The question here is which of 10 phosphorus-doped crystals that contain sulfur has a change in volume per atom of -0.43 %, to within 0.07 %. I calculated the change in volume per atom of the candidates one after another with SevenNet-0+D3(BJ), using SevenNet. The following table gives the previously calculated distance to the site's neighbours for each candidate.

| candidate | crystal structure | defect | mean distance to neighbours (Å) |
|---|---|---|---|
| HfSeS | P3m1 | P-doped, cell of 27 atoms | 2.5581 |
| SnS2 | P6_3mc | P-doped, cell of 24 atoms | 2.5928 |
| MoSnS4 | P-6m2 | P-doped, cell of 24 atoms | 2.4527 |
| GaS | P6_3/mmc | P-doped, cell of 32 atoms | 2.3511 |
| In4Te2SeS | P3m1 | P-doped, cell of 32 atoms | 2.5488 |
| WMo3SeS7 | P3m1 | P-doped, cell of 48 atoms | 2.4383 |
| ZrSnS4 | P2/m | P-doped, cell of 24 atoms | 2.4865 |
| Sn2SeS3 | Pmc2_1 | P-doped, cell of 24 atoms | 2.5981 |
| ZrHfS4 | P-3m1 | P-doped, cell of 36 atoms | 2.5751 |
| HfSn2S6 | C2/m | P-doped, cell of 27 atoms | 2.5942 |

I chose candidates using a trend seen in earlier results for phosphorus-doped crystals that contain sulfur: those with a larger distance to the site's neighbours mostly have a smaller change in volume per atom.

The search opened with P-doped ZrHfS4, which yielded -0.57 %. With the result too low, I selected P-doped HfSeS, which has a smaller distance to the site's neighbours of 2.5581 Å. It yielded -0.45 %. This matches the target of -0.43 % within the tolerance, so the search ended here after two runs.